Finding the pressure at which TiPt3Se7S (Pm) reaches a target change in volume per atom

At which pressure does the change in volume per atom of TiPt3Se7S (Pm) come to −5.564 %, within 0.300 %? This was determined from r2SCAN+D3(BJ) calculations in VASP. Within this study, runs can be made at 1, 2, 3 and 4 GPa and at no other setting.

Our initial setting of 3 GPa gives −7.388 %. To establish a direction after this too-low value, we calculated at 1 GPa, obtaining −3.155 %.

The linear estimate from the last two runs is about 2.1 GPa. Choosing the nearest setting, 2 GPa, gives −5.492 %. This lies within the tolerance, and the search for −5.564 % ended after three runs.